Crystals of three elements and the search for a wanted elastic constant C12

We look among 10 crystals of three elements for one whose elastic constant C12 equals 41.9 GPa to within 1.0 GPa. Each candidate in turn receives a PBE+D3(BJ) calculation in VASP.

The following table gives, for every candidate, the volume per atom known from earlier calculations.

| candidate | structure | volume per atom (Å³) |
|---|---|---|
| MoTeS | R3m | 20.13 |
| Ge2Se3S | P3m1 | 21.55 |
| Al2PBr | R3m | 25.60 |
| In2PBr | R3m | 32.17 |
| CdHgI4 | P-4m2 | 40.26 |
| ZrHfSe4 | P-3m1 | 24.26 |
| ZnSnBr6 | R3 | 29.39 |
| Ga2PBr | R3m | 26.01 |
| CdGeBr6 | R3 | 29.55 |
| In2SeS | P3m1 | 27.70 |

The choice of the next candidate follows a trend seen in earlier results for crystals of three elements: a larger volume per atom mostly comes with a lower elastic constant C12.

1. We begin with In2SeS, which gives 23.5 GPa.
2. The value lies below the target. We therefore choose MoTeS, with a smaller volume per atom of 20.13 Å³, and obtain 42.2 GPa.

Here the result agrees with the target of 41.9 GPa, which identifies this crystal as the one sought.